Runs with PBEsol in ABINIT are used to find the pressure that brings the Fermi velocity of ScS (rock salt) to 8.0 ×10⁵ m/s, within 0.1 ×10⁵ m/s. The choice is limited to 0, 2, 4 and 8 GPa, since runs are possible only there.

The first result, at 0 GPa, is 7.6 ×10⁵ m/s. Too low at the end of the range: the first run leaves only one side to search. Running 2 GPa next gives 7.7 ×10⁵ m/s. By a straight line through the last two points the target lies at about 8.0 GPa. The run at 8 GPa, nearest to it, gives 8.1 ×10⁵ m/s. This meets the target of 8.0 ×10⁵ m/s within the tolerance after three runs.